## How the thickness of a film with (100) faces changes the ionisation energy of AlGa2As3 (I-4m2)

We want the ionisation energy of AlGa2As3 (I-4m2) to equal 5.134 eV, within 0.010 eV. The setting we vary is the thickness of a film with (100) faces. Each run is a PBE calculation in GPAW. Only the following settings can be chosen for a run: 4.1, 6.1, 8.1 and 10.2 Å.

First we try 8.1 Å. We obtain 5.109 eV. The target is higher than this. With only one run, the direction is unknown. So we also calculate at 6.1 Å, which yields 5.140 eV. The result is close enough to the target of 5.134 eV. We can stop the search now.